For AlCuO2 (P6_3/mmc), the biaxial strain in the (0001) plane is sought at which the minimum direct gap equals 3.395 eV to within 0.010 eV. The minimum direct gap is calculated with G0W0@PBE using VASP 6.6.1. All calculations start from geometries relaxed with PBE. No settings other than -3.6, -2.4, -1.2 and 0 % could be computed in this series.

At 0 %, the result was 3.641 eV.

Because the first run was made at the extreme setting and its result was too high, the search can proceed in one direction only. The run at -1.2 % followed and gave 3.423 eV.

The target was approached but not reached. The next run was therefore made further along, at -2.4 %, and it gave 3.373 eV.

No available setting gives a result within the tolerance. The two settings on either side of the target of 3.395 eV are -2.4 % and -1.2 %, and the closer of them is -2.4 %, which gave 3.373 eV. Linear interpolation between their results indicates a setting of about -1.9 %.